## Screening of crystals that contain silicon for a chosen effective electron mass

The question is which of 12 crystals that contain silicon has an effective electron mass of 0.586 mₑ, within 0.020 mₑ. The effective electron mass is calculated with r2SCAN in VASP, one candidate at a time. Structures were not relaxed in this step. They had been relaxed beforehand with PBEsol. For each candidate, the band gap was calculated earlier. The table below collects these values.

| candidate | structure | band gap (eV) |
|---|---|---|
| K2SiSnCO7 | P2_1/m | 4.0 |
| SnSiO4 | I-4m2 | 2.7 |
| SiGeP2O | Cc | 1.3 |
| HfSi2GeO8 | P-1 | 3.5 |
| Tl2HgSiTe4 | I-42m | 0.5 |
| Si3Ge3N8 | R-3m | 3.2 |
| SiSn3O8 | Immm | 2.1 |
| Si9Ge | I-4m2 | 0.7 |
| Si3C5 | P-43m | 1.7 |
| Si9GePb2C12 | P3m1 | 2.1 |
| Hf2SiSnO8 | I-4m2 | 4.2 |
| Mg2SiSnO6 | Cc | 2.8 |

Among crystals that contain silicon, a larger band gap mostly goes with a larger effective electron mass. Earlier results show this. The search uses it as a guide.

Run 1: Si9Ge. Result: 0.260 mₑ. Since the value is too low, Si3Ge3N8 follows. Its band gap of 3.2 eV is larger. The calculation gives 0.373 mₑ. Too low. The next pick is Hf2SiSnO8, whose band gap is larger, at 4.2 eV. It gives 0.568 mₑ. This crystal is the one sought. The search ends after three runs.